# Finding the strain along [110] under uniaxial stress that gives GeSn (I-4m2) the wanted density

We're searching for the strain along [110] under uniaxial stress that gives GeSn (I-4m2) a density of 6.743 g/cm³, plus or minus 0.006 g/cm³, by running PBEsol in SIESTA 5.4.2 at several settings. We can only run the calculation at a fixed set of settings, namely 0, +1.2, +2.4 and +3.6 %.

The first run, at 0 %, gives 6.840 g/cm³. The value so far is too high. We know that stretching a crystal usually lowers its density, so the next setting should lie on the side that corrects this. That points to +1.2 %, which gives 6.797 g/cm³. Using a straight line through the two latest runs, we'd expect the target at about +2.7 %. We run the nearest setting, +2.4 %, and get 6.756 g/cm³. We moved in the right direction but fell short, so the next run is further on, at +3.6 %, giving 6.726 g/cm³. Neither +2.4 % nor +3.6 % gives a result within the tolerance of the goal, even though 6.743 g/cm³ lies between them and they are neighbours. The closer one is +2.4 %, which gives 6.756 g/cm³. Interpolating linearly between the two results, we would expect to reach the target at about +2.9 %.

Putting it all together, this table shows each run in the sequence we did them.

| strain (%) | density (g/cm³) |
|---|---|
| 0 | 6.840 |
| 1.2 | 6.797 |
| 2.4 | 6.756 |
| 3.6 | 6.726 |